Runs with PET-MAD-S 1.6 in UPET 0.3.1 search for the thickness of a film with (10-10) faces that brings the mean nearest-neighbour distance of Ag (hcp) to 2.852 Å, within 0.001 Å. The available settings are 7.5, 9.9, 12.4 and 14.9 Å, and nothing in between can be run.

The first run, at 14.9 Å, gives 2.870 Å.

Already at an end of the range, the first run gave a value that is too high. That leaves settings on one side only. Next is 12.4 Å, which gives 2.864 Å.

That step moved toward the target, not far enough. A run at 9.9 Å yields 2.856 Å.

Going the same way, the search continues at 7.5 Å. Result: 2.852 Å.

That is within the tolerance of the target, so the search ends.